Using the unnamed code with r2SCAN+D3(BJ), I went through 11 crystals that contain tin one at a time to find one with a formation energy of −0.551 eV/atom, within 0.070 eV/atom. We already have the volume per atom for all candidates from earlier calculations:

```json
[
  {"candidate": "NbSnS4", "structure": "P2/m", "volume per atom (Å³)": 21.8},
  {"candidate": "SnSiO4", "structure": "Cmmm", "volume per atom (Å³)": 9.8},
  {"candidate": "Nb2Sn3S10", "structure": "C2/m", "volume per atom (Å³)": 22.4},
  {"candidate": "SnTeS", "structure": "R3m", "volume per atom (Å³)": 26.7},
  {"candidate": "WSnO5", "structure": "I4mm", "volume per atom (Å³)": 18.4},
  {"candidate": "SnSeS", "structure": "C2/m", "volume per atom (Å³)": 24.8},
  {"candidate": "SnSiO4", "structure": "P-6m2", "volume per atom (Å³)": 22.1},
  {"candidate": "WSnS4", "structure": "P-3m1", "volume per atom (Å³)": 20.1},
  {"candidate": "Li2SnF6", "structure": "P-31m", "volume per atom (Å³)": 10.5},
  {"candidate": "Zr2TiSnN4Cl4", "structure": "Fmm2", "volume per atom (Å³)": 18.9},
  {"candidate": "ZrSn2SeS5", "structure": "P3m1", "volume per atom (Å³)": 23.4}
]
```

Guide for the choice: in earlier results for crystals that contain tin, those with a larger volume per atom mostly also have a higher formation energy.

Candidate 1 is WSnO5, with a formation energy of −1.846 eV/atom. Too low. Going to a larger volume per atom, I picked SnSeS (24.8 Å³), which gives −0.513 eV/atom. That is the one. Finished after two runs.